The target is an estimated Vickers hardness of 5.50 GPa, with a tolerance of 0.04 GPa, and the candidates are 8 crystals that contain indium. Their estimated Vickers hardness is calculated individually with r2SCAN+rVV10 in the unnamed code.

The following table lists the candidates together with their volume per atom, taken from earlier calculations.

| candidate | volume per atom (Å³) |
|---|---|
| GaInAs2 (Amm2) | 25.2 |
| GaInAs2 (P-4m2) | 25.2 |
| In4As3P (Amm2) | 27.4 |
| In6SbAs2P3 (P31m) | 27.7 |
| In3As2P (Imm2) | 27.2 |
| In3As2P (P3m1) | 27.2 |
| GaInAs2 (R3m) | 25.3 |
| Al2Ga3InN6 (P31m) | 11.6 |

Within crystals that contain indium, those with a larger volume per atom have in earlier results mostly shown a lower estimated Vickers hardness. The next candidate is chosen with this in mind. The first calculation, for In4As3P, yields an estimated Vickers hardness of 4.51 GPa. Being below the target, the result points to a crystal with a smaller volume per atom. For GaInAs2 (Amm2), with 25.2 Å³, the calculation gives 5.48 GPa. This crystal is therefore the one sought, and the search ends.